At what share of Ge replaced by Si does Ge2N2O (Cmc2_1) have a formation energy of −0.61 eV/atom, within 0.06 eV/atom? This is determined by calculation, using MACE-MPA-0 in MACE. For this study, calculations are possible at 0, 25, 50, 75 and 100 % and at no other setting.

Starting at 25 %, the value obtained is −0.91 eV/atom. The result falls short of the target, but one run cannot show the trend. A second run at 50 % gives −1.19 eV/atom. That moved away from the target, so we went the other way, to 0 %, which gives −0.64 eV/atom. The value falls within tolerance, which concludes the search after three runs.